**Selection by volume per atom within crystals of three elements**

Among 13 crystals of three elements, a crystal is sought whose volume per atom lies within 0.700 Å³ of 20.936 Å³. The volume per atom is obtained candidate by candidate from r2SCAN+rVV10 calculations in VASP. The table below gives the known mean atomic mass for every candidate.

| candidate | mean atomic mass (u) |
|---|---|
| CdPbSe2 (P-6m2) | 119 |
| Ti2WSe6 (C2/m) | 84 |
| CoNiSi4 (P4/mmm) | 38 |
| Sn3SeS5 (P3m1) | 66 |
| BiSBr (Pnma) | 107 |
| LuYO3 (P6_3/mmc) | 62 |
| Sc2Ge2O5 (P-3m1) | 35 |
| TiSiO4 (F-43m) | 23 |
| AlB2N3 (Amm2) | 15 |
| ZrSiO4 (I-4m2) | 31 |
| Ta6SnPb (Pm-3) | 176 |
| MoSnSe4 (P2/m) | 88 |
| Li2PdO2 (Immm) | 30 |

Within crystals of three elements, earlier results suggest that the volume per atom is mostly larger where the mean atomic mass is higher. The candidates are chosen with this in mind.

The search started from LuYO3, for which the calculated volume per atom is 14.600 Å³.

Since the value falls short of the target, the next candidate was chosen with a higher mean atomic mass. This is BiSBr, at 107 u, and the result was 27.370 Å³.

A straight line through the last two results places the target at a mean atomic mass of about 84 u. Of the remaining candidates, Ti2WSe6 comes nearest, at 84 u, and it gave 21.410 Å³.

This identifies the crystal sought, and no further candidates need to be examined.